# The strain normal to the plane of IrRu3O8 (Cmmm) as a function of biaxial strain in the (010) plane

This search seeks the biaxial strain in the (010) plane for which IrRu3O8 (Cmmm) has a strain normal to the plane of 1.807 %, with a tolerance of 0.200 %. Each run is a GFN1-xTB calculation performed in tblite 0.8.0. Calculations are available only at the following settings: -2, -1, +1 and +2 %.

The search begins at +1 %, where the result is -0.750 %. The result up to this point is too low. Given that a crystal that is stretched in a plane usually gets thinner across it, the setting -1 % is examined next. It gives 0.880 %. The last two results, joined by a straight line, point to about -2.1 %. Calculation at the nearest available setting, -2 %, returns 1.914 %. The target of 1.807 % is thereby met within the tolerance, and the search stops here.